## Finding the biaxial strain in the (001) plane that gives SrCaTi2O6 (I-42m) a chosen band gap

We want to find the biaxial strain in the (001) plane at which SrCaTi2O6 (I-42m) has a band gap of 2.393 eV, give or take 0.008 eV. To find it, we run PBEsol calculations in the unnamed code. The available settings are limited to -3.6, -2.4, -1.2 and 0 %.

Starting at 0 %, the result is 2.235 eV. The value from the first run, made at one end of the range of settings, is too low. The remaining candidates all lie on one side of it. Taking -1.2 % next, we get 2.299 eV.

A linear estimate from the last two runs points to about -3.0 %. The nearest setting we can use is -2.4 %, and it gives 2.348 eV. From a straight line through the previous two runs, the estimate is about -3.5 %. The next run is at -3.6 %, as near to it as we can get, giving 2.388 eV. That is within the tolerance, so the search ends here.